## Matching a target minimum direct gap within a set of crystals of space group P3m1

Here we search for a minimum direct gap of 0.637 eV, within 0.070 eV, among 9 crystals of space group P3m1. Candidates are calculated one at a time with PBE in Quantum ESPRESSO 7.5. The crystal structures had been relaxed with LDA before these calculations.

We already know the mean atomic mass of all candidates. They are listed below.

```
candidate   mean atomic mass (u)
InAlN2                     42.45
YScGaN3                    40.93
Si3GeO8                    23.74
Ga5InAs3P3                 65.09
YScInN3                    48.45
Ga2InN3                    49.38
Ga7InN8                    44.68
In2AsP                     83.88
YScAlN3                    33.81
```

Among crystals of space group P3m1, earlier results show the minimum direct gap mostly falling as the mean atomic mass rises: a higher mean atomic mass usually means a smaller minimum direct gap. This guides the search.

For InAlN2, our first candidate, the calculation gives 1.043 eV. The value is too high, so we choose YScInN3, which has a higher mean atomic mass of 48.45 u. The calculation gives 2.033 eV. YScInN3 does not follow the rule of thumb and moves us away from the target. The mean atomic mass is only a rough guide, so we carry on. Since we are above the target, we move to a higher mean atomic mass and try Ga5InAs3P3, with a mean atomic mass of 65.09 u. This gives 0.328 eV. That is too low, so the next candidate should have a lower mean atomic mass: Ga2InN3, with 49.38 u. It gives 0.631 eV. This is within the tolerance, so this crystal is the one we were looking for.